At what strain along [010] under uniaxial stress is the density of Co2CuRu3 (Pm) equal to 10.682 g/cm³, within 0.009 g/cm³? We settle this with PBE calculations in VASP 6.6.1. Keep in mind that the runs are limited to -3, -2, -1 and 0 %.

A first run at 0 % comes out at 10.617 g/cm³. So far the result is too low. We know that stretching a crystal usually lowers its density. That points us to -2 %, and this run gives 10.705 g/cm³. The target now lies between the results at -2 % and 0 %, so we try -1 %, which lies in between. It gives 10.661 g/cm³. There is no setting that meets the target. It lies between the results for -2 % and -1 %, and neither is close enough. We keep -1 % as the closest, with 10.661 g/cm³, and note that a linear interpolation gives about -1.5 % for 10.682 g/cm³.